Using GPAW with r2SCAN, we search for the pressure that gives CdTe (zinc blende) a band gap of 1.389 eV, accepting any result within 0.010 eV of this value. Runs are available at 0, 1.5, 3 and 4.5 GPa and at no other setting.

A first calculation at 0 GPa gives a value of 1.180 eV. With the first run placed at the outermost setting and its result below the target, every remaining candidate lies on one side. The next step is 1.5 GPa, and it gives 1.289 eV. From a straight line through the last two points, the target should lie at about 2.9 GPa. The closest setting that can be used is 3 GPa, which yields 1.384 eV. Since this falls inside the tolerance, the search ends, after three runs in total.